Calculations with PET-MAD-S 1.6 in UPET were used to find which of 12 crystals of space group Immm has a transverse speed of sound of 5.5 km/s, within 0.1 km/s. We calculated one candidate at a time. Earlier calculations provide the volume per atom for every candidate. These values are given in the following table.

```
candidate,volume per atom (Å³)
Sc3In2N5,11.797
TiV2C3,9.312
HfTa2C3,11.483
Cd5Se4S,22.366
Rb2CdI3Cl,40.969
Hf2TaC3,11.949
Ga2InN3,10.490
ZrTi2N3,10.483
Ta2VC3,10.428
Cd3Se2S,22.000
InAs,22.988
VPt2,14.420
```

Earlier results for crystals of space group Immm show that those with a larger volume per atom mostly have a lower transverse speed of sound. This trend guides the choice of candidates.

1. We started with Hf2TaC3, which gave 3.5 km/s.
2. The value was too low. The next candidate, Ta2VC3, has a smaller volume per atom of 10.428 Å³, and it gave 3.7 km/s.
3. With the result below the target, we turned to TiV2C3, whose volume per atom of 9.312 Å³ is smaller. It yielded 5.5 km/s.

It is therefore the crystal that was looked for. The search required three runs.